This part of the data set asks which of 12 crystals that contain tellurium has a minimum direct gap of 1.889 eV, within 0.060 eV. The minimum direct gap is calculated for one candidate at a time with HSE06 in VASP. The crystal structures had been relaxed with r2SCAN+D3(BJ) before these calculations were made.

The search uses the mean atomic mass of each candidate, already known and given in this table.

| candidate | mean atomic mass (u) |
|---|---|
| BiSbTe3 (R3m) | 142.7 |
| ScInTe3 (P3m1) | 108.5 |
| Sb2Te3 (R-3m) | 125.3 |
| CuBiTeCl2 (Cmcm) | 94.2 |
| PtSnTe2S2 (P2/m) | 105.5 |
| CuTe2I (P2_1/c) | 111.4 |
| Al4TeSeS2 (P3m1) | 47.3 |
| BiSbTe3 (C2/m) | 142.7 |
| Bi2Sb4Te9 (P-3m1) | 136.9 |
| Bi2Te2S (R-3m) | 141.0 |
| Sc2Te2S (Cm) | 75.4 |
| Sc2BiSbTe6 (Pm) | 118.6 |

Among crystals that contain tellurium, earlier results suggest that the minimum direct gap mostly falls as the mean atomic mass rises. The search uses this to choose the next candidate.

1. BiSbTe3 (C2/m) is calculated first, with a result of 0.568 eV.
2. That is below the target. The next candidate therefore has a lower mean atomic mass: CuBiTeCl2, at 94.2 u, which gives 2.142 eV.
3. By a linear estimate from the last two results, the target corresponds to a mean atomic mass near 102.0 u. The closest remaining candidate is PtSnTe2S2 (105.5 u), which yields 0.704 eV.

The closest result in this search was 2.142 eV, for CuBiTeCl2. According to the results and the rule used to choose candidates, the wanted crystal would need a mean atomic mass between 94.2 u and 105.5 u. Among the candidates not yet tried, none lies in that range, so the search closes without a match.